### Setting the maximum atomic spin moment of SrMnCO2 (Pmmm) by varying the strain along [100] under uniaxial stress

At what strain along [100] under uniaxial stress does the maximum atomic spin moment of SrMnCO2 (Pmmm) reach 1.720 μB, to within 0.010 μB? We answer this with PBEsol calculations in GPAW. Since calculations could be done at -1, 0, +1 and +2 % only, the question must be answered among these values.

Starting at 0 %, we find 1.791 μB. The result lies above the target, and the direction is not yet known, so we add a run at +1 %. It gives 1.859 μB. The linear estimate from the last two runs is about -1.0 %. The nearest setting we can use is -1 %, giving 1.718 μB. We have thus reached 1.720 μB within the tolerance, and the search finishes here.